The search concerned AlPt (P2_13): at which pressure would its volume per atom be 13.857 Å³, within 0.030 Å³? It was carried out with PET-OMAD-S in UPET 0.3.1. Calculations could be performed at 0, 2.5, 5 and 7.5 GPa, and at these settings alone.

The value obtained in the first run, at 0 GPa, was 14.406 Å³. So far the result had been too high. It is known that pressure lowers the volume per atom. The search therefore moved to 5 GPa, and this gave 14.040 Å³. A straight line through the two most recent runs met the target at roughly 7.5 GPa. Since 7.5 GPa was the nearest available setting, it was taken next. It gave 13.877 Å³. With this value inside the tolerance, the search was complete after three runs.

The following table gathers all the runs in the order in which they were made.

| pressure (GPa) | volume per atom (Å³) |
|---|---|
| 0 | 14.406 |
| 5 | 14.040 |
| 7.5 | 13.877 |